The aim is to find the share of P replaced by As at which In2SbP (P3m1) has a density of 5.356 g/cm³, within 0.010 g/cm³. The runs use PBE in the unnamed code. The possible settings are 0, 33.3, 66.7 and 100 %. Values between them were not calculated.

The search starts at 0 %. This gives 5.075 g/cm³. A result that is too low at an extreme setting leaves settings on one side only. The search therefore continued with 66.7 %. This run gave 5.272 g/cm³. A straight line through the last two runs reaches the target at about 95 %. The nearest available setting is 100 %. It gives 5.362 g/cm³. This is within the tolerance, and the search ended.

The following table summarizes the runs. Their order is the order in which they were made.

```
share replaced (%),density (g/cm³)
0,5.075
66.7,5.272
100,5.362
```